In this exercise I search 15 films with (100) faces for an ionisation energy of 5.653 eV, within 0.100 eV, calculating one candidate at a time with LDA in CP2K 2026.2. For the structures themselves I relied on a prior relaxation with PBEsol.

Earlier calculations give the band gap for each candidate, as listed here.

| candidate | crystal structure | film | band gap (eV) |
|---|---|---|---|
| GaIn3Te4(100) | I-42m | 8.3 Å | 0.409 |
| SiGeN2O(100) | P2_1 | 14.4 Å | 3.015 |
| ZrO2(100) | P4_2/mnm | 9.7 Å | 3.845 |
| Al4GaP5(100) | Imm2 | 5.8 Å | 0.302 |
| Si2GeC(100) | Pmn2_1 | 10.2 Å | 0.285 |
| KLaTi2O6(100) | I-42m | 10.9 Å | 2.345 |
| AlIn2As3(100) | Imm2 | 8.4 Å | 1.115 |
| Ga3InO6(100) | – | 12 Å, In at the surface | 2.045 |
| Si9C(100) | Imm2 | 3.7 Å | 0.756 |
| ZrTiO4(100) | C2/m | 18.2 Å | 3.221 |
| Mg2SiSnN4(100) | I-4 | 9.4 Å | 0.158 |
| TiGeO4(100) | Cmmm | 12.8 Å | 1.420 |
| GaAlN2(100) | Pmn2_1 | 4.7 Å | 1.635 |
| Pb5Te2Se3(100) | C2/m | 19.1 Å | 0.613 |
| SnO2(100) | rutile | 4.8 Å | 1.668 |

For films with (100) faces, a larger band gap has mostly gone with a higher ionisation energy in earlier results, and this guides my choice.

The first candidate is KLaTi2O6(100), and its ionisation energy comes out as 6.480 eV. I need a lower value, so I go to a crystal with a smaller band gap. For GaAlN2(100), with 1.635 eV, I get 5.757 eV. The last two results, joined by a straight line, point to a band gap of about 1.533 eV. I pick TiGeO4(100), the nearest remaining candidate with 1.420 eV, which gives 7.900 eV. This does not follow the rule of thumb: the result for TiGeO4(100) is further from the target. So band gap is not everything, and the search goes on. Since the value is too high, I move to Mg2SiSnN4(100), whose band gap is smaller at 0.158 eV. The result is 5.583 eV. That fits 5.653 eV within the tolerance, and the search ends after four runs.